# Adjusting biaxial strain in the (001) plane to reach a set mean nearest-neighbour distance for Sc3Ga2N5 (C2/m)

Question: at which biaxial strain in the (001) plane does the mean nearest-neighbour distance of Sc3Ga2N5 (C2/m) reach 2.114 Å, within 0.002 Å? Answered by calculations with PBEsol in VASP 6.6.1. Available settings for the runs: -2.25, -1.5, -0.75 and 0 %. No other values can be run.

Starting at −2.25 %, the result is 2.077 Å. Value too low at this point. Because stretching a crystal usually moves its atoms apart, the correction points toward −0.75 %. Run at −0.75 %: 2.100 Å.

From a linear estimate through the last two points, the target lies at about +0.16 %. The nearest setting available is 0 %, which gives 2.114 Å. Search complete after three runs: 0 %, with 2.114 Å.

For reference, the full sequence of runs is tabulated below.

| strain (%) | mean nearest-neighbour distance (Å) |
|---|---|
| −2.25 | 2.077 |
| −0.75 | 2.100 |
| 0 | 2.114 |